Our aim is a density of 3.264 g/cm³ for GaAlP2 (P-4m2), within 0.007 g/cm³, by choosing the biaxial strain in the (001) plane. We find the right setting through PBEsol calculations done with Quantum ESPRESSO. The settings open to us are limited to -2, -1, 0, +1 and +2 %, so only these can be considered.

The first run, at 0 %, gives 3.251 g/cm³. We know that stretching a crystal usually lowers its density. With the current value too low, this points to −2 % as the next setting, and the run there gives 3.322 g/cm³.

The runs at −2 % and 0 % lie on either side of the target, so we try −1 % in between and obtain 3.286 g/cm³. At this point the search stops. The results for −1 % and 0 %, two adjacent settings, enclose the target of 3.264 g/cm³, but neither is within the tolerance, and no setting lies between them. Of the two, 0 % comes closest with 3.251 g/cm³. Interpolating linearly, one would expect the target near −0.4 %.